Using PBE in the unnamed plane-wave code, we search for the pressure at which the effective hole mass of LiTaO3 (R-3c) comes to 0.710 mₑ, allowing a deviation of 0.006 mₑ. We can run the calculation only at 0, 8, 12 and 16 GPa.

At 0 GPa, the starting point, the calculation yields 1.777 mₑ. With the first run at the outermost setting and its value too high, all remaining settings lie on a single side. The calculation therefore continues with 12 GPa, which yields 0.711 mₑ. This meets the target 0.710 mₑ within the tolerance and ends the search after two runs.